Adjusting biaxial strain in the (001) plane to reach a chosen band gap in Cs2TlBiBr6 (Fm-3m)

Aim: find the biaxial strain in the (001) plane at which the band gap of Cs2TlBiBr6 (Fm-3m) reaches 1.511 eV, within 0.010 eV. Calculations with PBE in GPAW answer this. The choice of setting is limited to -2.25, -1.5, -0.75 and 0 %.

First run at 0 %. Result: 1.697 eV. The first run used a setting at one end of the range. Its value was too high. Only settings on one side remain. The next run uses -0.75 %. It gives 1.608 eV. Drawing a straight line through the last two results points to about -1.57 %. The next run is at -1.5 %, the nearest possible. It gives 1.512 eV. This lies within the tolerance. The search is complete after three runs.